The question is which of 14 crystals that contain chlorine reaches a transverse speed of sound of 2.048 km/s, give or take 0.060 km/s. Each candidate gets its own PET-OMAD-S calculation in UPET 0.3.1. What we do know up front is the mean atomic mass of every candidate:

| candidate | mean atomic mass (u) |
|---|---|
| CsPbBrCl2 (P4/mmm) | 98.18 |
| NaAgCl2 (P4/mmm) | 50.44 |
| Ca6Bi3Br2Cl (P31m) | 88.56 |
| PbCl2 (Pnma) | 92.70 |
| RbAg3Cl4 (Pm-3m) | 68.86 |
| LiCl (rock salt) | 21.20 |
| SrCl2 (fluorite) | 52.84 |
| K2HCl (P4/mmm) | 28.66 |
| Cs4ClF3 (Pm-3m) | 78.01 |
| K5PS4Cl2 (Amm2) | 35.47 |
| BaClF (P4/nmm) | 63.93 |
| CsPbBr2Cl (P4/mmm) | 107.07 |
| MgCl2 (Pnnm) | 31.74 |
| Cu4BrCl3 (P-43m) | 55.05 |

For crystals that contain chlorine, a higher mean atomic mass has mostly gone with a lower transverse speed of sound in earlier results, so that's a useful guide here. We start with K2HCl, and its transverse speed of sound comes out at 2.420 km/s. The value being too high, the search turns to NaAgCl2, which has a higher mean atomic mass (50.44 u). Its calculated value is 1.837 km/s. Fitting a straight line through the last two results, we'd want a mean atomic mass of roughly 42.56 u. K5PS4Cl2 comes closest among the rest at 35.47 u. It gives 2.042 km/s. So this is the crystal we were looking for.